Which of 14 crystals that contain oxygen has a band gap of 2.580 eV, within 0.200 eV? To find out, the band gap is calculated with PBEsol in VASP 6.6.1, one candidate at a time. Each candidate's mean nearest-neighbour distance has been calculated before. The values are as follows.

| candidate | structure | mean nearest-neighbour distance (Å) |
|---|---|---|
| Hf2Ge3O10 | C2/m | 1.92 |
| In3WMo2O12 | C2/m | 1.97 |
| Ba2Zr2Ti3O12 | R-3 | 2.00 |
| MgHg7O8 | Cm | 2.07 |
| Na6S5O | P31m | 2.27 |
| Ca2ScNbO6 | Pmm2 | 2.01 |
| ZrTi2O6 | C222 | 1.82 |
| MgZnCd2Hg2O6 | Cm | 2.07 |
| CsClO3 | Pnma | 1.82 |
| MgCd2Hg3O6 | Cm | 2.13 |
| HfFeNO | R3m | 2.11 |
| LuYSc2O6 | Imm2 | 2.10 |
| LuAlO3 | Imma | 1.95 |
| Hf3Ti2O10 | I4/mmm | 2.13 |

A pattern from earlier results for crystals that contain oxygen helps here: those whose mean nearest-neighbour distance is larger mostly have a band gap that is smaller.

The search starts with LuAlO3, whose band gap turns out to be 4.469 eV. The result is too high. Aiming lower, we pick a candidate with a larger mean nearest-neighbour distance, namely MgZnCd2Hg2O6 with 2.07 Å, and obtain 0.000 eV. A straight line through the last two results puts the target at a mean nearest-neighbour distance of about 2.00 Å. Of the crystals left, Ba2Zr2Ti3O12 comes nearest, at 2.00 Å, and gives 2.919 eV. The last two results, taken along a straight line, suggest a mean nearest-neighbour distance of about 2.01 Å. Among the remaining candidates, Ca2ScNbO6 with 2.01 Å lies closest. Its result is 2.441 eV. This is the crystal the search was looking for, found after four runs.